### Screening crystals that contain gallium for a target band gap

Among 8 crystals that contain gallium, the aim is to find one whose band gap is 0.869 eV, within 0.090 eV. Each candidate is calculated in turn with rSCAN using VASP. Earlier calculations provide the volume per atom for all candidates, shown in the table.

```
candidate,structure,volume per atom (Å³)
GaIn2Sb2P,P3m1,29.86
GaAs,zinc blende,22.71
GaHO2,Pnma,8.18
ScAlGaInN4,Pm,12.89
GaBi,zinc blende,32.19
GaSb,zinc blende,28.86
AlGaInN3,P3m1,12.39
AlGaAg2O4,C2/m,10.87
```

In earlier results for crystals that contain gallium, volume per atom and band gap have mostly moved in opposite directions, a larger volume per atom going with a smaller band gap. This helps decide which candidate to try.

First, GaBi is calculated. Its band gap is 0.000 eV.

The result is below the target. The next candidate, GaSb, has a smaller volume per atom of 28.86 Å³ and gives 0.359 eV.

By a linear estimate from the last two results, the target lies near a volume per atom of 24.13 Å³. The closest remaining candidate is GaAs (22.71 Å³), which gives 0.919 eV.

Since the value is within the tolerance, this crystal is the answer, and no further crystals need to be checked.